# Search among crystals that contain oxygen for a target band gap

This search runs through 13 crystals that contain oxygen one at a time, calculating the band gap with LDA in Quantum ESPRESSO, until one gives 3.2 eV within 0.2 eV. All calculations start from structures relaxed earlier with PBE. The following table gives the mean atomic mass of each candidate, known before the search.

\begin{tabular}{lr}
\hline
candidate & mean atomic mass (u) \\
\hline
Ba2ZrTiO6 (Amm2) & 51.0 \\
La2YScO6 (P4/mmm) & 50.8 \\
SrHfO3 (I4/mcm) & 62.8 \\
HfTiO4 (P-4m2) & 48.4 \\
TiSiO4 (Pmma) & 23.3 \\
MgZnAl4O8 (F-43m) & 23.3 \\
GaBO3 (R-3c) & 25.7 \\
Cs3NbO8 (I-42m) & 51.6 \\
HfWO4 (Pc) & 71.1 \\
Ba2TiRuO6 (P4/mmm) & 52.0 \\
K2CdSe2O6 (R-3m) & 40.4 \\
KLiTa2O6 (Pmm2) & 50.4 \\
HfSiGeSnO8 (Cm) & 43.8 \\
\hline
\end{tabular}

The choice of the next candidate follows a trend from earlier results for crystals that contain oxygen: where the mean atomic mass is higher, the band gap is mostly smaller. The calculation for HfWO4 comes first and yields 0.0 eV. Below target, so the next candidate is K2CdSe2O6, with a lower mean atomic mass of 40.4 u. It gives 3.3 eV. The crystal meets the criterion, so no further candidate is needed. Total: two runs.